Screening crystals that contain silicon for a target elastic constant C44

Which of 13 crystals that contain silicon has an elastic constant C44 of 129.8 GPa, to within 4.0 GPa? The elastic constant C44 is calculated with PET-OMat-S in UPET, one candidate at a time. The following table lists the volume per atom of the candidates, as found in earlier calculations.

| candidate | structure | volume per atom (Å³) |
|---|---|---|
| Ti2NiRuSi2 | R-3m | 15.54 |
| Ti3Pt3SiGe2 | P3m1 | 17.62 |
| ZrSi2N3 | P-3m1 | 9.47 |
| Co3RuSi8 | R-3m | 13.42 |
| ZrNbSiB | R3m | 15.72 |
| CaSiGe | R3m | 23.49 |
| TaSi5C6 | P3m1 | 11.12 |
| Rh6SiGe | P4/mmm | 13.90 |
| Ru3Si2 | P-6m2 | 14.84 |
| Pd4SiGe | P4/mmm | 16.31 |
| Ni6Si2C | P-62m | 10.15 |
| Ti2V2SiGe | P4mm | 14.89 |
| Si9Pb | I-4 | 21.95 |

Previous results for crystals that contain silicon suggest that a larger volume per atom generally accompanies a lower elastic constant C44. The choice of candidate is guided by this. Take Ru3Si2 first. Its calculated elastic constant C44 is 0.7 GPa. To bring the value up, we move to ZrSi2N3, whose volume per atom of 9.47 Å³ is smaller. Its result is 130.4 GPa. This is the crystal we were looking for, so the search ends here.